### Search among crystals that contain chlorine for a target effective electron mass

The question was which of 11 crystals that contain chlorine had an effective electron mass of 0.565 mₑ, within 0.040 mₑ. It was answered by LDA calculations in VASP, one candidate after another.

Earlier calculations had already given the minimum direct gap for every candidate, as shown in the following table.

```
candidate          structure  minimum direct gap (eV)
CsCdCl3     cubic perovskite                     2.30
BiSeCl                  Pnma                     1.58
Na4BrCl3                Pmmm                     3.34
Cs2LiBiCl6            P4/mmm                     1.25
Cs2LiLuCl6              R-3m                     5.04
BaCaCl2F2               P4mm                     4.76
Li2InCl5                I4/m                     2.78
Li5Br2Cl3               R-3m                     5.17
Li6CdCl8               Fm-3m                     4.00
Rb5SeCl3               P-62m                     0.58
CaLi6Cl8               Fm-3m                     5.97
```

In earlier results for crystals that contain chlorine, those with a larger minimum direct gap mostly also had a larger effective electron mass, and this trend guided the search.

Rb5SeCl3 was taken as the first candidate. Its effective electron mass was 0.435 mₑ. The result was below the target, and the next candidate was chosen with a larger minimum direct gap. This was Cs2LiBiCl6 (1.25 eV), which gave 0.204 mₑ. Contrary to the rule of thumb, Cs2LiBiCl6 took the value further from the target. The minimum direct gap alone did not decide the outcome, and the search went on. Being too low, this pointed to a crystal with a larger minimum direct gap. The choice was Na4BrCl3, with 3.34 eV, and it gave 0.325 mₑ. This was too low, so a crystal with a larger minimum direct gap came next: BaCaCl2F2, with a minimum direct gap of 4.76 eV. It gave 0.562 mₑ. This was the crystal that had been looked for, and the search ended after four runs.